Which of the crystals that contain titanium has the required Debye temperature

Among 9 crystals that contain titanium, we want the one whose Debye temperature lies within 20.00 K of 762.75 K. We calculate the Debye temperature for one candidate at a time with PBE, using Quantum ESPRESSO. The table below lists the volume per atom of each candidate, taken from earlier calculations.

```
candidate         structure  volume per atom (Å³)
SrTi2PbO6              P4mm                 12.77
ZrTiN2               P4/mmm                 11.01
PbTiO3                 P4mm                 14.00
CaTiO3     cubic perovskite                 11.70
ZrTiPb2O6            P4/mmm                 13.60
SrTiO3     cubic perovskite                 12.22
TiP               rock salt                 15.50
Ti2BrN                P-6m2                 13.78
Ti3CdC                Pm-3m                 15.24
```

For crystals that contain titanium, previous results indicate that the Debye temperature mostly falls as the volume per atom rises: a larger volume per atom tends to mean a lower Debye temperature. The choice of candidate follows this trend.

1. Run 1: Ti3CdC, giving 548.88 K.
2. The result falls short, so we pick SrTi2PbO6, with a smaller volume per atom of 12.77 Å³. Its result is 373.77 K.
3. With SrTi2PbO6, the value moved further from the target, which the rule of thumb did not predict. Volume per atom alone is not enough, so we keep searching. Since the value is too low, the next choice is CaTiO3, whose volume per atom of 11.70 Å³ is smaller. It yields 754.72 K.

This is close enough to the target, and the search among the candidates ends here after three runs.